At which biaxial strain in the (001) plane does the strain normal to the plane of Ga2AsP (P-4m2) reach −1.678 %, within 0.200 %? Calculations with MACE-MPA-0 in MACE answer this. Runs can only be done at -1.6, -0.8, +0.8 and +1.6 %. Nothing in between is available.

The search begins at +0.8 %, with a result of −0.763 %.

The value so far is too high. Since a crystal that is stretched in a plane usually gets thinner across it, the next run moves to +1.6 %, which gives −1.555 %.

The target of −1.678 % is met within the tolerance, and the search finishes after two runs.